Crystals of two elements: looking for a chosen electronic permittivity

Among 14 crystals of two elements, we want one whose electronic permittivity comes to 11.1, within 0.3. Calculations run one candidate at a time with AM05 in VASP 6.6.1. Earlier calculations give the band gap of each candidate, listed below.

```
candidate     structure  band gap (eV)
KCl           rock salt          5.152
SrO           rock salt          3.228
SiC         zinc blende          1.233
SrF2           fluorite          6.973
CaF2           fluorite          7.375
MgS         zinc blende          3.436
Li2S       antifluorite          3.342
BAs         zinc blende          1.113
MgS           rock salt          2.776
BeO         zinc blende          6.705
BeS         zinc blende          2.996
CaO           rock salt          3.576
BSb         zinc blende          0.702
BN          zinc blende          4.299
```

Among crystals of two elements, a larger band gap has mostly gone with a lower electronic permittivity in earlier results. We use that to guide the choice. The search begins with BeO. Its electronic permittivity is 3.1. Below the target. BSb has a smaller band gap, 0.702 eV, and gives 11.2. With that, the crystal we were after is found, after two runs.